**Adjusting pressure to set the lattice parameter a of Al4CuPt (P4/mmm)**

The question is at which pressure the lattice parameter a of Al4CuPt (P4/mmm) equals 4.14 Å, to within 0.01 Å. It is answered by PET-MAD-S 1.6 calculations carried out in UPET. Runs are available only at the following settings: 0, 2, 4 and 6 GPa.

The initial calculation at 2 GPa yields 4.18 Å. As pressure usually shortens the lattice parameters, a value that is too high indicates on which side to continue. The next run uses 4 GPa and yields 4.16 Å.

A straight line through the two most recent results crosses the target at approximately 6.0 GPa. Calculated at 6 GPa: 4.14 Å. This value lies within the tolerance around the target of 4.14 Å, so the search stops here.